### Search over biaxial strain in the (0001) plane for a specified density of Zn3CdTe4 (P3m1)

We require the biaxial strain in the (0001) plane that brings the density of Zn3CdTe4 (P3m1) to 5.965 g/cm³ (tolerance 0.020 g/cm³). Runs were made with LAMMPS at the bond-order level. The settings that can be calculated are -2.4, -1.2, 0, +1.2 and +2.4 %. Values in between cannot be run.

We began at −2.4 %, which gives 6.052 g/cm³.
The value so far is too high. Since stretching a crystal usually lowers its density, the next setting is −1.2 %, on the side this indicates. It gives 5.965 g/cm³.
This is within tolerance of the target, so the search ends after two runs.